### The film height of NbMoSe4 (single layer) and the biaxial strain in its plane needed to hit the target

My goal was a film height of 3.44 Å for NbMoSe4 (single layer), within 0.01 Å, by adjusting the biaxial strain in its plane. I did the calculations in GPAW 26.7.0 at the PBEsol level. I can't choose the setting freely. The runs can be done at -1.6, -0.8, 0, +0.8 and +1.6 % and at no other values.

I started at 0 % and got 3.37 Å.
The value was below the target. Since a single run doesn't show the direction, I made a second one at -1.6 %, which gave 3.44 Å.
This is close enough to 3.44 Å, and the search ended with that run.